Searching among crystals that contain samarium for a target elastic constant C11

To find which of 10 crystals that contain samarium reaches an elastic constant C11 of 147.80 GPa within 8.00 GPa, the candidates are calculated one by one with PET-OMat-S in UPET 0.3.1.

For each candidate, the mean nearest-neighbour distance is already known from earlier calculations and is given in the following table.

```
candidate,structure,mean nearest-neighbour distance (Å)
Sm2CuS4,I4/mmm,2.5148
SmScIr4,F-43m,2.8119
SmO,rock salt,2.4793
SmBiTe,P4/nmm,3.2068
SmCoPF,P4/nmm,2.3575
LaSmCrGa6,F-43m,2.6572
NaSmS2,P4/mmm,2.7685
Sm2AgAuSb4,P-4m2,3.0303
LaSm,R-3m,3.6668
Sm2TeS2,P-3m1,2.8760
```

Within crystals that contain samarium, earlier results show that the elastic constant C11 is mostly lower where the mean nearest-neighbour distance is larger. This tendency guides the selection.

1. Starting with Sm2TeS2, the calculation gives 85.62 GPa.
2. Since the value is too low, a crystal with a smaller mean nearest-neighbour distance is chosen next. This is LaSmCrGa6, with 2.6572 Å, and it gives 148.75 GPa.

Since the result is close enough to the target of 147.80 GPa, this is the crystal sought, found after two runs.